Which of 13 crystals of space group R3 has a band gap of 1.589 eV, within 0.100 eV? The band gap is calculated with PBEsol+D3(BJ) in GPAW 26.7.0, one candidate at a time. All structures were first relaxed with PBEsol. Only then were the listed properties calculated, with a different method.

The mean atomic mass of each candidate is already known and is listed in the table below.

```
candidate,mean atomic mass (u)
Na2GeTeO6,34.22
NaLiGeTeO6,32.62
AlGa2InSe6,75.51
AlIn3O6,46.74
AlGaIn2O6,42.23
Li2GeTeO6,31.01
AlGa2InO6,37.72
AlGaIn2S6,51.87
Mg2SiSnO6,29.14
Si3Ge3N8,29.59
AlGa3O6,33.21
AlGaIn2Se6,80.02
AlGa2InS6,47.36
```

Within crystals of space group R3, the band gap has mostly been smaller where the mean atomic mass is higher, according to earlier results. This rule, limited to crystals of space group R3, steers the choice of candidates.

The first calculation, for Si3Ge3N8, gives a band gap of 3.085 eV. That is too high, so the next candidate has a higher mean atomic mass: AlGa2InS6, with 47.36 u. It gives 1.042 eV. A straight line through the last two results puts the target at a mean atomic mass of about 42.60 u. Of the candidates left, AlGaIn2O6 comes nearest (42.23 u), and it gives 2.133 eV. A linear estimate through the last two results gives a mean atomic mass of about 44.79 u. Next is AlIn3O6, with 46.74 u, the closest among the remaining candidates. The result is 1.730 eV. After four runs, the search ends without a match. The results so far and the rule that guided the search place the wanted crystal at a mean atomic mass between 46.74 u and 47.36 u, yet none of the untried candidates falls in that range. The closest result was that of AlIn3O6, at 1.730 eV.